Problem: determine the biaxial strain in the (110) plane that gives AlAs (zinc blende) a band gap of 0.550 eV ± 0.040 eV. Method: AM05, as run in Elk 10.4.9. The crystal structures were relaxed beforehand with PBEsol. The admissible settings are -4.5, -3, -1.5 and 0 %, and no values between them are computed.

We begin at 0 %, which yields 1.420 eV. An extreme setting was used first, and the value it produced is above the target. Because no setting lies further out, the search proceeds inward to -3 %, which gives 0.914 eV. A straight line through the last two runs reaches the target at about -5.2 %. The nearest available setting is -4.5 %, which gives 0.540 eV. The target is reached within the tolerance after three runs, and the search ends here.